The aim is a minimum direct gap of 0.80 eV (tolerance 0.02 eV) for Mo2SeS3 (Pmm2), to be reached by adjusting the biaxial strain in the (010) plane. All runs are carried out with SIESTA 5.4.2 at the LDA level. The calculations were performed on structures previously relaxed at the PBE+D3(BJ) level. Only the settings 0, +1.2, +2.4 and +3.6 % can be used for runs.

At 0 %, a value of 1.24 eV is obtained.
The first run was made at an extreme of the available settings, and the value obtained was too high. Only the settings on one side therefore remain, and +2.4 % is taken next. It gives 0.98 eV.
The last two runs, joined by a straight line, put the target at roughly +4.1 %. The run is made at +3.6 %, the nearest available setting, and gives 0.81 eV.
The tolerance is met, and no further runs are needed. In all, three runs were made.